Goal: a strain normal to the plane of -0.89 % ± 0.20 % for MoN (P6_3/mmc), by varying the biaxial strain in the (0001) plane. Calculations: PET-OMat-S, UPET 0.3.1. Runs are possible only at -3, -1.5, +1.5 and +3 %.

A first run at -1.5 % yields 0.91 %. Because a crystal that is stretched in a plane usually gets thinner across it, a value that is too high calls for +3 %. Result: -1.69 %. Drawing a straight line through the last two results gives roughly +1.6 %. The closest setting, +1.5 %, yields -0.86 %. This meets the target: +1.5 % gives -0.86 %, after three runs.